## Searching crystals that contain niobium for a set maximum atomic spin moment

The task was to find, among 12 crystals that contain niobium, one whose maximum atomic spin moment was 3.6 μB within 0.1 μB. Candidates were calculated one at a time with PBE in GPAW. The table below lists the density of states near the Fermi level of each candidate from earlier calculations.

```
candidate,DOS within 0.2 eV of the Fermi level (states/eV per atom)
NbVMn (Imma),1.00
Nb3VN4 (Pm-3m),0.56
TiNbO4 (Cmmm),0.60
NbVSe4 (Cmmm),0.78
NbCrCN (R3m),0.31
NbVO4 (I-4m2),0.51
TiNbCo4 (F-43m),1.47
NbCr3C4 (C2/m),0.65
NbMn2AlS6 (R3),0.32
Ta2NbV2CrC4 (Pm),0.59
Ba2NbFeO6 (Amm2),0.23
ZrNbFe4 (F-43m),1.13
```

Earlier results for crystals that contain niobium showed that those with a higher density of states near the Fermi level mostly had a smaller maximum atomic spin moment, and this guided the choice.

First, NbVSe4 was calculated and gave 1.3 μB. The result was below the target, so Ba2NbFeO6 came next, at a lower density of states near the Fermi level of 0.23 states/eV per atom. It gave 3.6 μB. This was the crystal being looked for, and the search ended there.